Calculations with PBEsol in Quantum ESPRESSO serve to locate the share of Zr replaced by V at which ZrB2 (P6/mmm) reaches a Debye temperature of 1174 K, within 10 K. The available settings were limited to 0, 33.3, 66.7 and 100 %.

A first run is made at 0 % and gives 942 K.

With the first setting already at the limit of the range and its result too low, every remaining candidate lies on one side. Next in line is 33.3 %, with a result of 964 K.

Moving in the right direction but falling short, the search continues at 66.7 %, which gives 1020 K.

The direction was right, the distance not. At 100 %, further on, the result is 1168 K.

That result lies close enough to 1174 K, so no further run is needed.